**Screening of crystals that contain sulfur for a specified density**

This memo sets out a search among 14 crystals that contain sulfur for a density of 4.560 g/cm³ within 0.300 g/cm³, calculating one candidate at a time with PBEsol+D3(BJ) in VASP.

Known values of mean atomic mass for the candidates are as follows.

```
candidate,structure,mean atomic mass (u)
YS,rock salt,60.48
PbS,WC type,119.63
ZnS,P6_3mc,48.72
PbS,Cmcm,119.63
PtS2,CdI2 type,86.40
MgS,wurtzite,28.18
CdS,zinc blende,72.23
AgGaS2,I-42d,60.43
MoS2,P-6m2,53.36
EuS,rock salt,92.01
MoS2,P-3m1,53.36
Na2S,antifluorite,26.01
WS2,P-6m2,82.65
Ga4SeS3,P3m1,56.76
```

Among crystals that contain sulfur, a higher mean atomic mass has generally gone with a higher density in earlier results, and the search is steered accordingly.

1. The first candidate is YS, with a density of 5.101 g/cm³.
2. Since the value is too high, the search moves to a lower mean atomic mass and takes MoS2 (P-6m2) (53.36 u), which yields 5.231 g/cm³.
3. MoS2 (P-6m2) departs from the rule of thumb, its result lying further from the target, so the mean atomic mass alone is an imperfect guide. Since the value is too high, the search moves to a lower mean atomic mass and takes MgS (28.18 u), which yields 2.140 g/cm³.
4. From the last two results, a linear estimate puts the target at a mean atomic mass of roughly 47.89 u. Among those left, ZnS is nearest with 48.72 u. It yielded 4.317 g/cm³.

That matches the target of 4.560 g/cm³, so this is the crystal being looked for.